IrWMoO9 (P4mm): lattice parameter c controlled by pressure

At which pressure does IrWMoO9 (P4mm) attain a lattice parameter c of 11.1286 Å, to within 0.0090 Å? This was determined from PBEsol calculations performed with GPAW 26.7.0. Calculations are available only at the following settings: 0, 3, 6 and 12 GPa.

The first run, at 0 GPa, gives 11.3085 Å. It is known that pressure usually shortens the lattice parameters. As the value so far was too high, the search moved to 6 GPa, where the result was 11.2166 Å. The straight line through the last two points meets the target at roughly 11.7 GPa. We therefore ran 12 GPa, the nearest available setting, and obtained 11.1341 Å. This lies within the tolerance of the target value, and the search therefore stops here.